Finding the biaxial strain in its plane that gives Sb2TeSeS (single layer) the wanted minimum optical phonon frequency

The question is at which biaxial strain in its plane the minimum optical phonon frequency of Sb2TeSeS (single layer) reaches 42.51 cm⁻¹, within 0.70 cm⁻¹. I answered it with PBE+D3(BJ) calculations in CP2K. The calculations can only be done at 0, +1.5, +3 and +4.5 %. Any answer has to come from that set.

I started at 0 % and got 49.15 cm⁻¹. That first value was too high, and because it came from the setting at the edge of the range, there's just one direction left to try. +3 % came next and gave 42.68 cm⁻¹. This one is inside the tolerance, which ends the search.